Search log for SiGe3Sn2N8 (C2/m): which strain along [100] under uniaxial stress gives a density of 6.43 g/cm³, with a tolerance of 0.01 g/cm³? Each point is a MACE-MPA-0 calculation in MACE 0.3.16. Only -0.8, 0, +0.8 and +1.6 % are available as settings for the runs.

First run at +1.6 %: 6.38 g/cm³. Because stretching a crystal usually lowers its density, a value that is too low means stepping toward 0 %. Result: 6.43 g/cm³. This meets the tolerance. Search finished.